## On the share of N replaced by O required for a prescribed lattice parameter a of ZrTi3N4 (Cmmm)

The aim is to identify the share of N replaced by O for which ZrTi3N4 (Cmmm) exhibits a lattice parameter a of 6.160 Å within 0.001 Å. The calculations employ r2SCAN as implemented in VASP. Runs could be performed exclusively at 0, 6.25, 12.5 and 25 %, and no intermediate settings were considered.

An initial calculation at 12.5 % yields 6.155 Å. The result falls short of the target. As the direction of the dependence is not yet known, a further run at 6.25 % is performed, yielding 6.139 Å. The last step went in the wrong direction, so the next run is made on the other side, at 25 %. It gives 6.160 Å. With this result inside the tolerance, the search is complete after three runs in total.

For reference, the complete sequence of runs is given in the following table.

| share replaced (%) | a (Å) |
|---|---|
| 12.5 | 6.155 |
| 6.25 | 6.139 |
| 25 | 6.160 |